This report tracks a search among 9 films that contain oxygen for an ionisation energy of 4.934 eV within 0.100 eV, using PBEsol in the unnamed code, one candidate per run. The mean nearest-neighbour distance of each candidate is known from earlier calculations:

```
candidate,crystal structure,film,mean nearest-neighbour distance (Å)
Ba2SnPbO6(100),I4/m,11.8 Å,2.1652
MgZnCdO3(010),Cm,8.3 Å,1.9546
ThHfSi2O8(100),I-4m2,6.9 Å,1.7321
Mg2V2O7(110),C2/m,15.1 Å,1.7679
BiVO4(100),I4_1/amd,11.0 Å,1.8095
Li2SO4(100),P2_1/c,8.1 Å,1.6060
MgZn3O4(11-20),R3m,6.4 Å,1.8979
SiGeN2O(100),P2_1,4.8 Å,1.6567
KLaTiO4(100),P4/nmm,9.5 Å,2.0959
```

The choice is guided by earlier results for films that contain oxygen: there, a larger mean nearest-neighbour distance mostly means a lower ionisation energy.

KLaTiO4(100) comes first and gives 4.501 eV. This is too low, so next is a crystal with a smaller mean nearest-neighbour distance: MgZn3O4(11-20), with 1.8979 Å. It gives 5.752 eV. The result is above the target, so the next candidate has a larger mean nearest-neighbour distance. MgZnCdO3(010), at 1.9546 Å, gives 5.662 eV. With all three runs done, the search has not reached its target of 4.934 eV. The mean nearest-neighbour distance sought should fall between 1.9546 Å and 2.0959 Å, as the results and the search rule indicate, but the untried candidates all lie outside that range. The closest value, 4.501 eV, belongs to KLaTiO4(100).